**The minimum direct gap of Cd2Bi2S4IBr (Cm) as the biaxial strain in the (001) plane is varied**

This section finds the biaxial strain in the (001) plane that gives Cd2Bi2S4IBr (Cm) a minimum direct gap of 2.06 eV, within 0.01 eV. All runs used r2SCAN as implemented in VASP 6.6.1. Only 0, +1.2, +2.4 and +3.6 % are available as settings for the runs.

We started at 0 %. This gives 2.13 eV.

An extreme setting was tried first. It gave a value that was too high, which left settings on one side only. The second run, with +1.2 %, gave 2.06 eV.

The target is reached at +1.2 %, with 2.06 eV. In total we made two runs.